Using MACE-MPA-0 in MACE, we calculate the volume per atom of candidates from a set of 13 crystals that contain oxygen, one at a time, until one lies within 0.20 Å³ of 13.60 Å³.

Each candidate comes with a known mean atomic mass, listed below.

| candidate | mean atomic mass (u) |
|---|---|
| NaLiSn4O6 (P-3m1) | 50.06 |
| LiO (P6_3/mmc) | 11.47 |
| BaTi2PbO6 (Fm-3m) | 53.63 |
| Nb2SnPb3O9 (P4/mmm) | 71.34 |
| Zr2HfTiO8 (P-4m2) | 44.73 |
| LaMgAlO4 (Aem2) | 36.31 |
| LaCeO3 (P3m1) | 65.41 |
| Zr3TiO8 (Pmm2) | 37.46 |
| AlInCdO4 (Imma) | 45.46 |
| ZrSiO4 (P2_1/c) | 30.55 |
| CrRe2O9 (P4/mmm) | 47.37 |
| Hf3SnO8 (C222) | 65.18 |
| Mg2CuCl2O2 (I4/mmm) | 30.72 |

For crystals that contain oxygen, earlier results suggest that the mean atomic mass and the volume per atom rise together: a higher mean atomic mass mostly means a larger volume per atom. The choice of candidate follows this rule.

1. For NaLiSn4O6, the first crystal we try, the result is 16.79 Å³.
2. Since the result is too high, the next candidate should have a lower mean atomic mass. We take ZrSiO4 (30.55 u) and get 10.37 Å³.
3. From a straight line through the last two results, the target should sit at a mean atomic mass of about 40.37 u. Zr3TiO8, with 37.46 u, is the nearest remaining candidate and gives 11.52 Å³.
4. Fitting a straight line to the last two results gives a mean atomic mass of about 49.96 u. The best match left is CrRe2O9 (47.37 u), which comes out at 13.63 Å³.

This is the one we were looking for, found after four runs.